The question is at which biaxial strain in the (001) plane the minimum direct gap of ReSeS (P-1) reaches 1.85 eV, to within 0.01 eV. We answer it by calculation with GLLB-SC in GPAW. Before these calculations, the structures had been relaxed with a different method, PBE+D3(BJ). It is worth stating the constraint explicitly: the only settings available for runs are -2, -1, 0, +1 and +2 %.

The first run, at 0 %, gives 1.73 eV.

The result lies below the target, and one run alone does not tell us the direction. At -2 % we get 1.85 eV.

That lies within the tolerance of the target, so the search ends here.